The task is to find, among 15 crystals of space group Cm, a crystal whose density is 8.08 g/cm³, with a tolerance of 0.20 g/cm³. Each candidate is calculated in turn using r2SCAN in the unnamed code.

For each candidate we already know the mean atomic mass, as listed below.

| candidate | mean atomic mass (u) |
|---|---|
| WSiC2 | 59 |
| Nb8As3P5 | 70 |
| BaZr2PbO6 | 62 |
| Ti2TaCo3 | 76 |
| Ga6Sb5P | 88 |
| Si2SnPbAs2P2 | 74 |
| Zn2AlAgSO3 | 43 |
| Al2B4Sb2As3P | 50 |
| Zr3SnO8 | 43 |
| ZrHfTi2O8 | 41 |
| In6SbAsP4 | 84 |
| HfTa2Nb2C5 | 79 |
| Ga2HgSn | 115 |
| MgCoHg2O4 | 69 |
| ScAl2InO6 | 31 |

The choice is guided by earlier results for crystals of space group Cm, in which those with a higher mean atomic mass mostly have a higher density as well. The first candidate is ScAl2InO6, whose density comes out as 4.84 g/cm³. As the result lies below the target, the next choice is MgCoHg2O4, with a higher mean atomic mass of 69 u. It gives 8.05 g/cm³. The result fits the target, so this is the crystal in question. In all, two runs were made.